### Finding the pressure at which CaMg2Sb2 (P-3m1) reaches a set bulk modulus

At which pressure does the bulk modulus of CaMg2Sb2 (P-3m1) reach 50.00 GPa, within 2.00 GPa? PBEsol calculations in VASP 6.6.1 answer this. Only the settings 0, 2, 4, 6 and 8 GPa can be computed.

The search starts at 0 GPa, which gives 42.72 GPa.
The opening run, at an extreme setting, gave too low a value. That leaves settings on a single side. Next is 2 GPa, with a result of 50.78 GPa.
This matches the target within the tolerance. The search ends here, after two runs.